This memo describes a search for the biaxial strain in the (0001) plane at which ScGaN2 (P3m1) has a density of 4.408 g/cm³, within 0.007 g/cm³. Each run is a calculation with PET-OMat-S in UPET 0.3.1. Only the settings -3, -1.5, 0, +1.5 and +3 % can be used for the calculations.

The first run, at 0 %, gives 4.478 g/cm³.
The value so far is too high. Since stretching a crystal usually lowers its density, the next run moves to +3 %, which gives 4.386 g/cm³.
With the target between the results at 0 % and +3 %, the run at +1.5 % comes next and gives 4.422 g/cm³.
The search ends without a setting inside the tolerance. Settings +1.5 % and +3 % are neighbours, and their results bracket 4.408 g/cm³ without either falling within range. Of the two, +1.5 % comes closest with 4.422 g/cm³. Interpolating linearly between them puts the target at about +2.1 %.